Target: a density of 5.838 g/cm³ (tolerance 0.006 g/cm³) for VMnP2 (Pmn2_1), to be reached by adjusting the strain along [100] under uniaxial stress. Method PET-MAD-S 1.6, code UPET 0.3.1. Calculations are limited to -3, -2, -1 and 0 %.

A first calculation at 0 % yields 5.716 g/cm³.

Stretching a crystal usually lowers its density. With the value too low, -1 % is the next setting, and it yields 5.757 g/cm³.

The last two results, joined by a straight line, reach the target at about -3.0 %. At -3 %, the nearest available setting, the result is 5.835 g/cm³.

That meets the target of 5.838 g/cm³. Search complete.